## Finding the strain along [100] under uniaxial stress at which HfGeSn2O8 (Cmm2) reaches a given band gap

The band gap of HfGeSn2O8 (Cmm2) should reach 2.21 eV, within 0.02 eV. The strain along [100] under uniaxial stress needed for this is found from LDA calculations in VASP. Calculations are available only at the following settings: -3, -1.5, 0, +1.5 and +3 %.

The search begins at −1.5 %, with a result of 2.11 eV. The result lies below the target, and one run cannot show which way to move. The run at 0 % gives 2.00 eV.

The last two runs, joined by a straight line, meet the target at about −2.9 %. The run at −3 %, the nearest available, gives 2.22 eV. The result meets the target of 2.21 eV within the tolerance, so no further run is needed. The search took three runs.